Searching crystals that contain iron for a wanted maximum zone-centre phonon frequency without LO shift

Which of these 15 crystals that contain iron has a maximum zone-centre phonon frequency without LO shift of 540 cm⁻¹, within 20 cm⁻¹? I answered this with SevenNet-l3i5 calculations in SevenNet, one candidate after another.

The candidates and their mean atomic masses, which are already known:

| candidate | structure | mean atomic mass (u) |
|---|---|---|
| MnFeNi | I4mm | 56 |
| FeSi | P2_13 | 42 |
| Fe2Co2Ni | R3m | 58 |
| MnFe5Co | Cm | 56 |
| Fe2Si | P-3m1 | 47 |
| Fe3NiPtRu | P4mm | 87 |
| TaFe2W | Heusler | 119 |
| Fe2RuSn | F-43m | 83 |
| FeCu3 | P4/mmm | 62 |
| Sc2FeRuO6 | C2/m | 34 |
| LiFeS2O8 | C2/m | 21 |
| BaHfFe2O6 | R3 | 52 |
| FeCo6Pt | P4/mmm | 76 |
| Fe3CoB4 | Pm | 34 |
| MnFe2CoB2 | Cmm2 | 41 |

The choice is guided by earlier results for crystals that contain iron, where a higher mean atomic mass has mostly come with a lower maximum zone-centre phonon frequency without LO shift.

1. Starting with MnFeNi, I obtain a maximum zone-centre phonon frequency without LO shift of 354 cm⁻¹.
2. The value falls short, so the next candidate is MnFe2CoB2, with the lower mean atomic mass of 41 u. I get 531 cm⁻¹.

So this is the one, found after two runs.